### Locating a wanted maximum gap near the Fermi level among point defects in crystals that contain mercury

I ask which of 9 point defects in crystals that contain mercury has a maximum gap near the Fermi level of 0.369 eV, within 0.020 eV, and calculate the maximum gap near the Fermi level for one candidate at a time with r2SCAN in GPAW.

The following table collects the changes in volume per atom of the candidates, taken from earlier calculations.

| candidate | crystal structure | defect | change in volume (%) |
|---|---|---|---|
| ZnCdHgTe3 | P3m1 | In-doped, cell of 24 atoms | 1.38 |
| HgZnTe2 | P6_3mc | 25% P | -9.73 |
| MgHgSe2 | P6_3mc | Te-doped, cell of 32 atoms | 1.47 |
| ZnHgTeS | R3m | Al-doped, cell of 28 atoms | -0.60 |
| Cu2HgGeS4 | I-42m | Au-doped, cell of 32 atoms | -0.88 |
| Ga2HgS4 | I-4 | In-doped, cell of 35 atoms | 1.34 |
| CdHgS2 | R3m | Se-doped, cell of 28 atoms | 0.90 |
| In2HgTe4 | I-4 | 25% Zr | 1.50 |
| Mg3HgSe2S2 | P3m1 | 25% As | -0.05 |

In earlier results for point defects in crystals that contain mercury, crystals with a larger change in volume per atom mostly had a larger maximum gap near the Fermi level. I rely on this when picking the next candidate.

1. A first calculation, for In2HgTe4 with 25% Zr, gives a maximum gap near the Fermi level of 0.945 eV.
2. To bring the value down I take Au-doped Cu2HgGeS4, whose change in volume per atom of -0.88 % is smaller. It yields 0.358 eV.

With this result the crystal matches the target, and I stop.